## Minimum direct gap of SnO2 (rutile) as a function of biaxial strain in the (001) plane

The task is to find the biaxial strain in the (001) plane at which the minimum direct gap of SnO2 (rutile) reaches 2.674 eV, within 0.010 eV. HSE06@PBE calculations in GPAW provide the answer. A prior PBEsol relaxation fixes the structures used here. The setup permits calculations at 0, +0.75, +1.5 and +2.25 % and at no other settings.

We start at 0 % and obtain 2.752 eV. The search opens at the extreme end of the range, and the result there is too high. That leaves settings on one side only. We run +1.5 % next and obtain 2.598 eV. The linear estimate from the last two runs puts the target near +0.76 %. We run the closest setting, +0.75 %, and get 2.674 eV. This is close enough to 2.674 eV to meet the tolerance, so no further runs follow.